## Search among crystals of space group Pmmm for a set mean nearest-neighbour distance

The aim is to find, among 12 crystals of space group Pmmm, one with a mean nearest-neighbour distance of 2.44 Å to within 0.03 Å. Each candidate is calculated in turn with r2SCAN in the unnamed code.

For every candidate, the mean atomic mass is known beforehand and given below.

```
candidate,mean atomic mass (u)
MnInNiRh,82.8
VNi4Mo,63.6
In3Ru2Pb,125.6
Ti3MoN4,36.9
Ta3MoC4,85.9
Al4CoNi2Rh,48.4
ZnAlCuP2,43.6
HfWSiGe,115.8
Sn3Pb3Te5S,137.3
HfTi3N4,47.3
Al6Cu5Ir,56.0
HfTi2VSi4,54.7
```

For crystals of space group Pmmm, earlier results link a higher mean atomic mass to a larger mean nearest-neighbour distance in most cases. Candidates are picked with this in mind. The first result, for Ti3MoN4, is 2.11 Å. The result falls short of the target. We move to a higher mean atomic mass and take MnInNiRh (82.8 u), which yields 2.68 Å. From the last two results, a linear estimate points to a mean atomic mass of roughly 63.5 u. Among those left, VNi4Mo is closest with 63.6 u. It returns 2.49 Å. A linear estimate from the last two results gives a mean atomic mass of about 58.5 u. The closest remaining candidate is Al6Cu5Ir, at 56.0 u, which yields 2.55 Å. With Al6Cu5Ir, the result moved away from the target despite its mean atomic mass. The mean atomic mass is therefore not all that counts, and we continue. Since the value is above the target, we turn to ZnAlCuP2, with a lower mean atomic mass of 43.6 u. It returns 2.43 Å. This is within the tolerance, so this crystal is the one sought.